This search looked for the pressure that brought the lattice parameter b of HfTi2TaSi8 (Pm) to 3.551 Å, within 0.002 Å, using r2SCAN calculations in VASP. The calculations could be set up only at the following settings: 0, 2, 4, 6 and 8 GPa.

The first run, at 0 GPa, gave 3.596 Å. The value so far was too high. Since pressure usually shortens the lattice parameters, the next run used 2 GPa, which gave 3.584 Å. A linear estimate from the last two runs put the target at about 7.5 GPa, so the next run was at 8 GPa, the closest setting available. It gave 3.552 Å. The result matched the target of 3.551 Å within the tolerance, and no further runs were made.